Adjustment of biaxial strain in the (0001) plane to reach a set density for GaS (R-3m)

For GaS (R-3m), the biaxial strain in the (0001) plane giving a density of 4.06 g/cm³, to within 0.01 g/cm³, was sought through a series of calculations with r2SCAN+rVV10 in the unnamed plane-wave code. Calculations could be carried out only at -2.4, -1.2, 0, +1.2 and +2.4 %.

A first calculation at 0 % yielded 3.91 g/cm³. It was known that stretching a crystal usually lowers its density. As the value was too low, -1.2 % was chosen next, and it gave 3.98 g/cm³.

A linear estimate from the last two runs gave about -2.6 %, and the calculation was therefore made at -2.4 %, the nearest setting, yielding 4.05 g/cm³. With this value inside the tolerance, the search was complete after three runs.

The table below gives every run described above, in the order of execution.

```
strain (%),density (g/cm³)
0,3.91
-1.2,3.98
-2.4,4.05
```